Which of these 15 crystals that contain mercury reaches a Debye temperature of 220 K, within 5 K? We find out by running SevenNet-0 in SevenNet 0.13.0 on one candidate after another. Here are the candidates with their known mean atomic mass:

| candidate | mean atomic mass (u) |
|---|---|
| Cd5HgSe2S4 (P3m1) | 87.40 |
| CdHgS2 (P3m1) | 94.28 |
| Hg5Te3Se2 (Cm) | 154.37 |
| CuAgHgSnTe4 (I-4) | 125.14 |
| NaCuHg (P-6m2) | 95.71 |
| RbHgCO3F (P-6m2) | 52.15 |
| HgS (zinc blende) | 116.33 |
| Zr3Nb3Hg2 (P321) | 119.20 |
| MgCd4HgSeS5 (Cm) | 76.15 |
| Be7HgTe8 (Pm) | 80.28 |
| LiHgPO4 (Pnma) | 43.21 |
| MgHgBi (P4/nmm) | 144.62 |
| ErHgSn (half-Heusler) | 162.19 |
| Ag2HgGeSe2S2 (Fmm2) | 88.88 |
| ZnCd2HgS4 (P1) | 77.38 |

Among crystals that contain mercury, a higher mean atomic mass mostly goes with a lower Debye temperature, according to earlier results. That helps us pick the next candidate. The first candidate is Zr3Nb3Hg2, and its Debye temperature comes out as 198 K. Below the target, so we choose NaCuHg, whose mean atomic mass of 95.71 u is lower, and obtain 140 K. For NaCuHg, the value went the wrong way despite the rule of thumb. Clearly the mean atomic mass does not decide everything, and the search continues. Since the result is below the target, we pick LiHgPO4, with a lower mean atomic mass of 43.21 u. Result: 222 K. Close enough to 220 K. This crystal is the one we were after.